# Finding the biaxial strain in the (100) plane that gives ThCN (C2/m) the wanted strain normal to the plane

Task: find the biaxial strain in the (100) plane at which the strain normal to the plane of ThCN (C2/m) reaches -1.48 %, within 0.20 %. Each trial is an r2SCAN calculation in the unnamed code. The settings that can be run are -2, -1, +1 and +2 %, and nothing in between.

The first run, at +1 %, gives -0.86 %. So far the result is too high, and it is known that a crystal that is stretched in a plane usually gets thinner across it. The search therefore continues with +2 % and obtains -1.45 %. The target of -1.48 % is now met within the tolerance, and the search is complete.